# The pressure needed for a set minimum direct gap of ZrTi2Pb3O9 (Cmm2)

Goal: the pressure at which ZrTi2Pb3O9 (Cmm2) has a minimum direct gap of 2.555 eV, within 0.020 eV. Calculations with PBE in VASP. The settings are limited to 0, 2.5, 5 and 7.5 GPa.

Start at 2.5 GPa, giving 2.680 eV. Too high, and the direction is not yet known, so a second run at 7.5 GPa: 2.462 eV. The last two points, joined by a straight line, give about 5.4 GPa. Closest available is 5 GPa, giving 2.546 eV. That meets the target of 2.555 eV within tolerance after three runs. Search complete.